Which of 14 crystals that contain zinc has a volume per atom of 14.571 Å³, within 0.500 Å³? We calculate the volume per atom for one candidate at a time, with MACE-MPA-0 in MACE 0.3.16. We already know the mean atomic mass for each candidate:

```
candidate       structure  mean atomic mass (u)
ZnCuO2              P-6m2                    40
ZnCd2CuGe2O8           Pm                    45
MgZn4CoO6            P3m1                    37
ZnSiAs2               R3m                    61
MgZnCd2O4              P1                    47
HfTa2ZnO8              P2                    61
Zn3CdO4             P-4m2                    47
ZnCdSe2             P-4m2                    84
Zn2SeS              F-43m                    60
Zn3CdSi2Ge2O12         P1                    35
ZnCdO2              P-4m2                    52
ZnGa2GeO6           P-6m2                    37
CaZn3O4                Cm                    38
Zn3PbS4               R3m                    66
```

For crystals that contain zinc, earlier results link the two properties: when the mean atomic mass is higher, the volume per atom is mostly larger. We choose candidates with this in mind. The first candidate is Zn3CdO4. Its volume per atom comes out as 13.447 Å³. The result lies below the target. The next candidate needs a higher mean atomic mass. We take ZnCdO2 (52 u) and get 14.520 Å³. The answer is ZnCdO2. It gives 14.520 Å³, after two runs in total.